The search looks among 10 crystals that contain cobalt for one with a mean nearest-neighbour distance of 2.5085 Å ± 0.0100 Å. Candidates are calculated one by one with PBE in the unnamed plane-wave code. The following table gives the known mean atomic mass of every candidate.

| candidate | mean atomic mass (u) |
|---|---|
| Co2NiSi6 (P-3m1) | 38.3 |
| Mn3Co3AsP2 (P-62m) | 53.2 |
| Mn2CoNi12Pt (I4/mmm) | 66.8 |
| CoCu (WC type) | 61.2 |
| FeCoPd2 (Pmmm) | 81.9 |
| Ba2CoH6O6 (P2_1/c) | 29.0 |
| Al2Fe2Co (C2/m) | 44.9 |
| Fe2Co2Au3Pt (P4mm) | 126.9 |
| CoSi (CsCl type) | 43.5 |
| AlCo3 (P-3m1) | 50.9 |

Among crystals that contain cobalt, a higher mean atomic mass has mostly gone with a larger mean nearest-neighbour distance in earlier results, and the search uses this as a guide. We start with Fe2Co2Au3Pt: 2.5924 Å. Since the value is above the target, the next candidate has a lower mean atomic mass: FeCoPd2 at 81.9 u, giving 2.6712 Å. Against expectation, FeCoPd2 moves the result away from the target. The mean atomic mass is therefore not the only factor, and further candidates follow. Since the value is above the target, the next candidate has a lower mean atomic mass: Mn2CoNi12Pt at 66.8 u, giving 2.5057 Å. This value matches the target of 2.5085 Å within the tolerance, so the search ends with this crystal.